The task in this entry is to find the biaxial strain in the (10-10) plane at which the maximum zone-centre phonon frequency without LO shift of SiGe (wurtzite) comes to 398 cm⁻¹, with a tolerance of 1 cm⁻¹. I use PBEsol in VASP 6.6.1. I can only run calculations at the following settings: 0, +0.8, +1.6 and +2.4 %.

A first calculation at 0 % yields 404 cm⁻¹. The first run used a setting at one end of the available range, and its result was too high. Only the settings on one side of it are left, so I run +0.8 % next. It gives 401 cm⁻¹.

On a straight line through the last two runs the target lies at about +1.60 %, so I go to +1.6 %, the nearest setting on offer. It gives 398 cm⁻¹. This result lies close enough to 398 cm⁻¹, and the search ends after three runs.